At what biaxial strain in the (0001) plane does the mean nearest-neighbour distance of SrTiO3 (P6_3/mmc) come to 2.1245 Å, within 0.0010 Å? To answer this, we carried out PBE calculations with VASP 6.6.1. The setting can take only the values 0, +1.2, +2.4 and +3.6 %, and no other values were available for the calculations.

The first run, at +1.2 %, gives 2.1086 Å. At this point the value is too low. It is known that stretching a crystal usually moves its atoms apart. Following this, we chose +3.6 %, which gives 2.1249 Å. This is within the tolerance of the target, and the search ends here. By interpolation between the runs, the exact value of 2.1245 Å corresponds to about +3.54 %.